Finding a crystal with a set maximum gap near the Fermi level among point defects in crystals that contain tellurium

Which of 8 point defects in crystals that contain tellurium reaches a maximum gap near the Fermi level of 0.88 eV, within 0.02 eV? We answer this with WC in SIESTA, calculating one candidate at a time.

Earlier calculations supply these values of the distance to the site's neighbours for the candidates:

| candidate | crystal structure | defect | mean distance to neighbours (Å) |
|---|---|---|---|
| Bi2Sb2Te3S3 | – | Ti-doped, sheet, cell of 20 atoms | 2.7409 |
| Cd5Te4S | R3m | I-doped, cell of 30 atoms | 3.0305 |
| KLiTe | P4/nmm | 25% Co, +1.5% biaxial strain in the (001) plane | 2.7262 |
| Ga2TeSe | – | 25% Sb, sheet | 2.7011 |
| Na6MnTe4 | P6_3mc | 6.25% Sb | 2.6216 |
| Zn5TeSe2S2 | I-4m2 | 10% Al | 2.3391 |
| CdTe | wurtzite | 5.56% Al | 2.7053 |
| ScTeI | – | 25% Sb, sheet | 2.8783 |

The search draws on a trend from earlier results: point defects in crystals that contain tellurium with a larger distance to the site's neighbours mostly have a smaller maximum gap near the Fermi level. Na6MnTe4 with 6.25% Sb comes first and gives a maximum gap near the Fermi level of 1.06 eV. That is too high, so the next candidate has a larger distance to the site's neighbours: Ti-doped Bi2Sb2Te3S3, at 2.7409 Å. It gives 0.85 eV. A straight line through the last two results puts the target at a distance to the site's neighbours of about 2.7239 Å. Among the remaining candidates, KLiTe with 25% Co comes nearest (2.7262 Å), and it gives 0.54 eV. Contrary to the rule of thumb, KLiTe with 25% Co moves the result away from the target, so the distance to the site's neighbours does not tell the whole story. To raise the value, the next candidate is Ga2TeSe with 25% Sb, with a smaller distance to the site's neighbours of 2.7011 Å. It gives 0.88 eV. This crystal meets the target, and the search ends.